Goal: among 9 films that contain calcium, find one with an ionisation energy of 4.889 eV within 0.100 eV. Each candidate is calculated in turn with PBEsol using the unnamed plane-wave code. Listed below is the band gap for each candidate, taken from earlier calculations.

\begin{tabular}{lrrr}
\hline
candidate & crystal structure & film & band gap (eV) \\
\hline
CaMg2Sb2(10-11) & P-3m1 & 17.7 Å & 0.813 \\
CaFeSO(11-20) & P6\_3mc & 7.5 Å & 0.174 \\
SrCaCu2P2(11-20) & P-3m1 & 6.0 Å & 0.442 \\
SrCaCd4Sb4(010) & C2/m & 9.4 Å & 0.705 \\
CaLi2SiO4(100) & I-42m & 7.5 Å & 3.735 \\
CaSO4(100) & Cmcm & 3.5 Å & 5.193 \\
CaF2(010) & Pnma & 3.6 Å & 7.665 \\
CaSnO3(10-11) & R-3 & 13.6 Å & 2.135 \\
Ca2Ge3O8(110) & C2/m & 15.4 Å & 3.018 \\
\hline
\end{tabular}

Among films that contain calcium, earlier results show that a larger band gap mostly goes with a higher ionisation energy, and the choice follows this.

1. With Ca2Ge3O8(110) as the starting point, the result is 6.654 eV.
2. With the value too high, SrCaCd4Sb4(010) is tried next for its smaller band gap of 0.705 eV. Result: 4.055 eV.
3. Linear estimate: a band gap near 1.447 eV. The closest remaining candidate is CaMg2Sb2(10-11) at 0.813 eV, which yields 4.938 eV.

With a result matching 4.889 eV, this crystal is the one looked for. It took three runs.